**Search for a target ionisation energy among sheets that contain tellurium**

We sought the crystal among 11 sheets that contain tellurium whose ionisation energy is 4.89 eV, within 0.01 eV. The ionisation energy was calculated for one candidate at a time with r2SCAN in VASP. The geometries come from an earlier relaxation with r2SCAN+rVV10. The following table reports, for each candidate, the band gap obtained in earlier calculations.

| candidate | form | band gap (eV) |
|---|---|---|
| GeSnBi4Te8 | 2 layers | 0.83 |
| SnSb2Te4 | single layer | 0.78 |
| WMoTe4 | 3 layers | 1.14 |
| MoTe4Br | 2 layers | 1.17 |
| Sb4Te3Se3 | 2 layers | 0.34 |
| SnBiSbTe4 | 2 layers | 0.63 |
| PbSb2Te4 | 2 layers | 0.64 |
| GeSnSb4Te8 | single layer | 0.62 |
| SnTe | 2 layers | 0.63 |
| GeBi2Te4 | 2 layers | 0.89 |
| WTe2 | 2 layers | 1.12 |

For sheets that contain tellurium, earlier results indicate that the ionisation energy is mostly higher where the band gap is larger. The choice of candidates follows this trend.

We started with SnSb2Te4, which gave 4.92 eV. The value was too high. The next candidate, PbSb2Te4, has a smaller band gap of 0.64 eV, and it gave 4.89 eV. It is therefore the crystal that was looked for. The search required two runs.